# Looking through crystals that contain indium for a set value of bulk modulus

The question is which of 9 crystals that contain indium has a bulk modulus of 146 GPa, to within 2 GPa. The bulk modulus is calculated for one candidate at a time with MACE-MPA-0 in MACE 0.3.16.

From earlier work, the volume per atom of each candidate is as follows.

```
candidate          volume per atom (Å³)
In2CuAg (Pmm2)                    20.27
Ga4InSb5 (I-4)                    30.98
LiInAgPd (F-43m)                  17.12
GaInP2 (P4/mmm)                   19.12
In2Ni2CuAg (Amm2)                 17.95
Y4Sc2AlInN8 (P1)                  13.27
ScInSiSnO7 (P1)                   13.48
ZrAlInNi2 (Cmmm)                  16.23
VInSe4 (P2_1/c)                   22.39
```

As a guide: in earlier results for crystals that contain indium, a larger volume per atom usually came with a lower bulk modulus. We begin with In2Ni2CuAg. Its bulk modulus is calculated as 84 GPa. That is too low, so a crystal with a smaller volume per atom is next: Y4Sc2AlInN8, whose volume per atom is 13.27 Å³. It gives 147 GPa. That matches the target of 146 GPa. Search closed after two runs.